At which pressure does V2RuMo (Heusler) reach a mean nearest-neighbour distance of 2.605 Å, within 0.001 Å? We determine this by r2SCAN calculations with VASP 6.6.1. In this protocol, the allowed settings are fixed to 0, 1.5, 3, 4.5 and 6 GPa. Intermediate settings cannot be run.

Run 1 is made at 0 GPa. Result: 2.618 Å. Known from physics: pressure usually brings the atoms closer together. With the current value too high, the search moves to 3 GPa and obtains 2.608 Å.

From a linear estimate through the two most recent runs, the target should lie at about 3.9 GPa. The next run is at 4.5 GPa, the nearest available setting, and gives 2.603 Å. Since 3 GPa and 4.5 GPa are adjacent settings and their results lie on opposite sides of the target of 2.605 Å, the search cannot go further. Neither is close enough. Of the two, 4.5 GPa comes nearer, giving 2.603 Å. Drawing a straight line between the two results, the target would lie at about 3.9 GPa.